**Finding the biaxial strain in the (111) plane that gives TiN (rock salt) a target Fermi velocity**

The question here is at which biaxial strain in the (111) plane the Fermi velocity of TiN (rock salt) reaches 7.122 ×10⁵ m/s, within 0.020 ×10⁵ m/s, and we answer it with SCAN calculations in VASP. These calculations start from structures that had already been relaxed with PBEsol. Only the settings 0, +0.8, +1.6 and +2.4 % are available for runs, so the search is limited to these.

At 0 %, the first calculation yields 7.467 ×10⁵ m/s. Since the extreme setting we began with gave a value that was too high, the search could only proceed in one direction. Running +0.8 % next gave 7.354 ×10⁵ m/s. The linear estimate from the last two runs is about +2.44 %. The closest setting we can use is +2.4 %, which yields 7.123 ×10⁵ m/s. This lies within the tolerance of the target, so the search ends here, after three runs.